## Selection of a crystal with a prescribed Fermi velocity from crystals of space group R3m

This entry documents a search among 8 crystals of space group R3m for a Fermi velocity of 5.77 ×10⁵ m/s (tolerance 0.10 ×10⁵ m/s), evaluating candidates individually with PW91 in GPAW. Prior to these calculations, all structures had been relaxed using PBEsol.

The candidates and their known mean atomic mass are as follows.

```
candidate  mean atomic mass (u)
AlGaSbN                   58.12
NbSiC2                    36.25
HgPbTeSe                 153.59
NiAgAsCl                  69.23
CuBiSe2                  107.62
TaSiC2                    58.26
SiPbBi2                  163.31
SiPbAs2                   96.28
```

Among crystals of space group R3m, a higher mean atomic mass has mostly gone with a higher Fermi velocity in earlier results, and the search uses this as a guide. AlGaSbN is taken first. Its Fermi velocity comes out as 5.48 ×10⁵ m/s. Since the result is below target, NiAgAsCl is chosen for its higher mean atomic mass of 69.23 u. It gives 2.79 ×10⁵ m/s. For NiAgAsCl, the value departed from the target against expectation, which indicates that the mean atomic mass is not the only relevant factor. Since the result is below target, SiPbBi2 is chosen for its higher mean atomic mass of 163.31 u. It gives 5.81 ×10⁵ m/s. The result is close enough to 5.77 ×10⁵ m/s, so this is the crystal that was looked for. The search took three runs.